Worked exercise: finding the biaxial strain in the (111) plane that gives Si (diamond) a chosen strain normal to the plane

The task is to find the biaxial strain in the (111) plane that brings the strain normal to the plane of Si (diamond) to 1.03 %, within 0.09 %. Each run is a calculation with PET-MAD-S 1.6 in UPET 0.3.1. Only the settings -2, -1, +1 and +2 % are available for the calculations.

Start with a run at −1 %. This gives 0.50 %.

We have a value that is too low. It is known that a crystal that is stretched in a plane usually gets thinner across it. That points the search toward −2 %. With −2 % we obtain 1.01 %.

The result agrees with the target 1.03 % within the tolerance. We stop after two runs.